Selecting among films with (11-20) faces by maximum atomic spin moment

Using LDA in CP2K, the maximum atomic spin moment was computed candidate by candidate to find, among 10 films with (11-20) faces, one at 0.811 μB within 0.200 μB. Structural relaxation had been performed beforehand with PBEsol.

The following table lists the candidates together with their density of states near the Fermi level, taken from earlier calculations.

```
candidate            crystal structure                    film  DOS within 0.2 eV of the Fermi level (states/eV per atom)
MnCdSeS(11-20)                     R3m                   7.6 Å                                                       0.17
CrMo3C2N2(11-20)                 P-3m1                   4.2 Å                                                       0.75
MnCrTe2(11-20)                   P-3m1                   8.2 Å                                                       0.55
MnCoGe(11-20)                 P6_3/mmc                   4.0 Å                                                       0.88
CrB2(11-20)                     P6/mmm                   7.4 Å                                                       0.61
Ti3V10Mo2C10(11-20)                  –  7 Å, Mo at the surface                                                       0.77
CoCu2Ag(11-20)                    P3m1                   3.9 Å                                                       0.67
CrSb(11-20)                  NiAs type                   7.9 Å                                                       0.58
Ti3V10Cr2C10(11-20)                  –  7 Å, Cr at the surface                                                       0.75
ZrCrCN(11-20)                     P3m1                   9.1 Å                                                       0.75
```

Earlier results for films with (11-20) faces showed that those with a higher density of states near the Fermi level mostly had a smaller maximum atomic spin moment. This trend guided the choice of candidates.

1. For CoCu2Ag(11-20), calculated first, the maximum atomic spin moment came out as 1.951 μB.
2. As the result was too high, Ti3V10Mo2C10(11-20) followed, with a higher density of states near the Fermi level of 0.77 states/eV per atom. It gave 0.271 μB.
3. Since the value fell short of the target, the next candidate was chosen with a lower density of states near the Fermi level. The calculation for Ti3V10Cr2C10(11-20) (0.75 states/eV per atom) yielded 1.000 μB.

The search among crystals ended here, as this candidate matched the target within the tolerance.